Among 11 tin-doped crystals, the target is a maximum gap near the Fermi level of 0.47 eV to within 0.02 eV. Calculations use r2SCAN in VASP 6.6.1 and treat one candidate at a time.

Earlier calculations give the distance to the site's neighbours of each candidate, listed below.

```
candidate,crystal structure,defect,mean distance to neighbours (Å)
AlGa4As5,I-4,"Sn-doped, cell of 40 atoms",2.6246
AlIn3As2P2,Cmm2,"Sn-doped, cell of 32 atoms",2.7038
Al2InP3,P3m1,"Sn-doped, cell of 24 atoms",2.5698
Al4AsP3,I-42m,"Sn-doped, −0.5% biaxial strain in the (001) plane, cell of 32 atoms",2.6117
Al5As3P2,R3m,"Sn-doped, cell of 30 atoms",2.6003
Ga3In4AsP6,Cm,"Sn-doped, cell of 28 atoms",2.6773
Al3SbAsP,P3m1,"Sn-doped, cell of 24 atoms",2.5978
MgMnO3,R-3,"Sn-doped, cell of 40 atoms",2.0669
Al2GaIn2Sb5,Imm2,"Sn-doped, cell of 30 atoms",2.8704
Sc3AlN4,R-3m,"Sn-doped, cell of 32 atoms",2.1932
AlInSbP,R3m,"Sn-doped, cell of 28 atoms",2.6612
```

Earlier results for tin-doped crystals show that those with a larger distance to the site's neighbours mostly have a smaller maximum gap near the Fermi level. This guides the choice of candidates.

For Sn-doped Al2InP3, the first candidate, the maximum gap near the Fermi level comes out at 1.07 eV.

Too high. Next is Sn-doped Al2GaIn2Sb5, whose distance to the site's neighbours is larger at 2.8704 Å. Result: 0.47 eV.

With this result the crystal in question is found, after two runs.